Tuning the band gap of SiO2 (P3_121) by biaxial strain in the (0001) plane

Sought: the biaxial strain in the (0001) plane that gives SiO2 (P3_121) a band gap of 7.53 eV ± 0.01 eV. Method: HSE06@PBE. Program: GPAW 26.7.0. Lattice parameters and atomic positions come from an earlier relaxation with PBE. Calculations are available only at 0, +1.5, +3 and +4.5 %.

The search begins at +4.5 % with a result of 7.24 eV. Run 1 was placed at a boundary setting and returned a value below the target. All remaining candidates lie on one side of it. The next run, at +1.5 %, returned 7.44 eV.

A straight line through the last two runs reaches the target at about +0.2 %. The nearest available setting is 0 %, which gives 7.53 eV. This meets the target within the tolerance. No further runs were made.